Screening of point defects in crystals that contain aluminium for a prescribed substitution energy

The question is which of 12 point defects in crystals that contain aluminium has a substitution energy equal to 1.300 eV to within 0.200 eV. Candidates are calculated one after another with PET-OMat-S, using UPET. Values of change in volume per atom for all candidates are available from earlier calculations and are given in the table.

| candidate | crystal structure | defect | change in volume (%) |
|---|---|---|---|
| Al4CuRh | I422 | Ni-doped, cell of 24 atoms | -1.63 |
| MgAlGaO4 | Imma | Bi-doped, cell of 28 atoms | 6.33 |
| Sc2AlInO6 | R3 | Cd-doped, cell of 40 atoms | 3.70 |
| Al5Co2 | P6_3/mmc | Hg-doped, cell of 28 atoms | 2.77 |
| Al5Mo | P6_322 | Sn-doped, cell of 36 atoms | 1.49 |
| YSc2AlN4 | P2/m | Zr-doped, cell of 32 atoms | -1.59 |
| AlNi | CsCl type | Ge-doped, cell of 32 atoms | 0.20 |
| Ti4AlGeC2 | P-6m2 | Cd-doped, −1.2% biaxial strain in the (0001) plane, cell of 32 atoms | 0.90 |
| Al6Co5Ru | P4/mmm | Fe-doped, cell of 24 atoms | 0.08 |
| AlAgTe2 | I-42d | Hg-doped, cell of 32 atoms | 1.12 |
| Al5NiCu | R3m | In-doped, cell of 28 atoms | 2.95 |
| Li5Al4 | P-3m1 | Fe-doped, cell of 36 atoms | -1.62 |

Selection rule, valid for point defects in crystals that contain aluminium: a larger change in volume per atom mostly indicates a higher substitution energy, according to earlier results. Starting with Ni-doped Al4CuRh, the calculation yields a substitution energy of 0.861 eV. The value is too low. Zr-doped YSc2AlN4, with its larger change in volume per atom of -1.59 %, is calculated next and yields -0.973 eV. The result for Zr-doped YSc2AlN4 moved away from the target, contrary to the rule of thumb. Change in volume per atom therefore does not determine the outcome alone. The search continues. To raise the result, Cd-doped Ti4AlGeC2 is chosen, whose change in volume per atom is larger (0.90 %). Its value is 0.907 eV. From a linear estimate, the target corresponds to a change in volume per atom near 1.42 %. Sn-doped Al5Mo, with 1.49 %, is the nearest remaining choice and gives 1.193 eV. The search is complete: the crystal sought has been identified after four runs.